Which of 12 crystals of space group I4/m that contain oxygen has a density of 5.37 g/cm³, within 0.20 g/cm³? We calculate the density one candidate at a time with PET-OMAD-S in UPET.

The table below lists the known mean atomic mass of each candidate.

| candidate | mean atomic mass (u) |
|---|---|
| KIr4O8 | 72 |
| Li4SnO4 | 23 |
| Mg4ZnO5 | 24 |
| Ti4O5 | 30 |
| Sr2MgMoO6 | 39 |
| Sr2CaMoO6 | 41 |
| HfPbO3 | 87 |
| SrTiO3 | 37 |
| Sr2ZrTiO6 | 41 |
| TiAlBi2O6 | 59 |
| Na4IrO4 | 39 |
| RbRu4O8 | 48 |

To choose candidates, we use a trend from earlier results: among crystals of space group I4/m that contain oxygen, a higher mean atomic mass mostly comes with a higher density.

First we compute RbRu4O8 and find a density of 6.61 g/cm³.

That is too high, so we take a crystal with a lower mean atomic mass: SrTiO3, with 37 u. It gives 4.37 g/cm³.

The result falls short of the target. Next comes Sr2ZrTiO6, whose mean atomic mass is higher at 41 u, and it yields 5.37 g/cm³.

With this the target 5.37 g/cm³ is reached, and this crystal is our answer. The search uses three runs.